**Volume per atom of ZrSO (P2_13) as a function of biaxial strain in the (001) plane**

The aim is to find the biaxial strain in the (001) plane at which ZrSO (P2_13) has a volume per atom of 15.32 Å³, within 0.02 Å³. Method: PET-OMAD-S in UPET. The available settings are 0, +0.75, +1.5 and +2.25 %, and no others can be run.

The search starts at 0 %, with a result of 15.22 Å³. +0.75 % comes next, because stretching a crystal usually gives it more volume and the value so far is too low. It gives 15.33 Å³. This is within the tolerance of the target, so the search ends. An interpolation between the runs gives about +0.682 % for exactly 15.32 Å³.